We want the pressure at which BaTiO3 (cubic perovskite) has a volume per atom of 12.561 Å³, to within 0.050 Å³. To find it we run PET-OMat-S in UPET 0.3.1 at several settings. Calculations can be done at 0, 4, 8, 12 and 16 GPa, and at no other setting.

Our first setting is 0 GPa. It gives 13.124 Å³.
The value so far is too high. Since pressure lowers the volume per atom, the next setting to try is 8 GPa, which gives 12.548 Å³.
The result lies within the tolerance, and we stop the search at this point.